This search targets a mean nearest-neighbour distance of 2.4312 Å (within 0.0020 Å) for FeCo3 (Pmm2), varying the biaxial strain in the (010) plane. All runs use SevenNet-l3i5 in SevenNet. Runs can be performed at -3, -2, -1 and 0 %, but not at any intermediate setting.

At 0 %, the first result is 2.4519 Å. So far the value is too high. We know that stretching a crystal usually moves its atoms apart, so the search continues with -1 % and obtains 2.4447 Å. A straight line through the last two runs reaches the target at about -2.9 %. The nearest available setting, -3 %, gives 2.4171 Å. By a linear estimate the target lies near -2.0 %. The nearest setting we can use is -2 %, which gives 2.4325 Å. This lies within the tolerance, which completes the search.

For reference, all of these runs are collected below in the order they were carried out.

```
strain (%),mean nearest-neighbour distance (Å)
0,2.4519
-1,2.4447
-3,2.4171
-2,2.4325
```